### Screening crystals of space group Fm-3m for a target effective electron mass

The aim is to find, among 15 crystals of space group Fm-3m, one with an effective electron mass of 0.260 mₑ, to within 0.020 mₑ. The effective electron mass is calculated with r2SCAN in the unnamed plane-wave code, one candidate at a time.

The band gap of each candidate, from earlier calculations, is listed below.

| candidate | band gap (eV) |
|---|---|
| Sr2HfGeO6 | 5.38 |
| Ca2ScTaO6 | 3.73 |
| Ba2HfTiS6 | 0.31 |
| HfTiPb2O6 | 2.82 |
| MgPb2TeO6 | 3.36 |
| Rb2LiSbI6 | 1.97 |
| Mg2ZrHfO6 | 1.50 |
| Ba2MgTeO6 | 2.91 |
| KSn2BiO6 | 1.68 |
| K2TaBiO6 | 1.14 |
| Cs2PtCl6 | 2.29 |
| K3MoI6 | 2.07 |
| Tl2SnCl6 | 2.95 |
| BaCaTi2O6 | 2.24 |
| Ba2TaBiO6 | 3.01 |

For crystals of space group Fm-3m, earlier data link a larger band gap to a larger effective electron mass in most cases, and this steers the selection.

First comes BaCaTi2O6. Its effective electron mass is 0.613 mₑ.

That is too high. The next candidate has a smaller band gap: Ba2HfTiS6 (0.31 eV), which gives 0.253 mₑ.

Close enough to 0.260 mₑ, so this crystal is the one looked for.